There are 11 crystals that contain sulfur to choose from, and the one wanted has a minimum direct gap of 1.012 eV, to within 0.080 eV. Its minimum direct gap is found by calculations with TPSS in VASP 6.6.1, done for one candidate after another. For the relaxation of the crystal structures, PBEsol was used, a different method from the one behind these values. The mean atomic mass of each candidate is already known and is listed in the table below.

```
candidate  structure  mean atomic mass (u)
MgCd5S6         P3m1                  64.9
Mg5Cd3S8       P-42m                  44.7
HfTiS4            Pc                  59.1
Mg5Cd3S8         P-4                  44.7
PbS        rock salt                 119.6
Ga2TeS2       I4_1md                  66.2
Ga2S3           R-3c                  47.1
Zn7Se3S4         R3m                  58.8
ZnCd2SeS2      I-4m2                  72.2
Ge3SnS4           Cm                  58.1
Mg5Cd3S8        P222                  44.7
```

Earlier results for crystals that contain sulfur show that those with a higher mean atomic mass mostly have a lower value of the minimum direct gap. This was used to guide the choice of candidates.

The first candidate is HfTiS4, and its minimum direct gap comes out as 0.733 eV. The value is too low. The next choice is therefore Ga2S3, which has a lower mean atomic mass of 47.1 u, and its result is 0.962 eV. This is within the tolerance of the target, so this crystal is the one that was looked for.